# Solution: choosing the strain along a shortest lattice vector under uniaxial stress that gives ZrHfSe4 (single layer) its wanted band gap

The task is to find the strain along a shortest lattice vector under uniaxial stress at which ZrHfSe4 (single layer) has a band gap of 0.753 eV, within 0.020 eV. The runs use HSE06 in VASP. All structures come from an earlier relaxation with PBEsol, a different method. Runs can be done only at -3, -1.5, 0, +1.5 and +3 %.

The first run, at 0 %, gives 1.049 eV. That is too high, and one run alone does not show which way to go, so a second run is made at -3 %. It gives 0.762 eV. With 0.762 eV at -3 %, the target of 0.753 eV is met after two runs.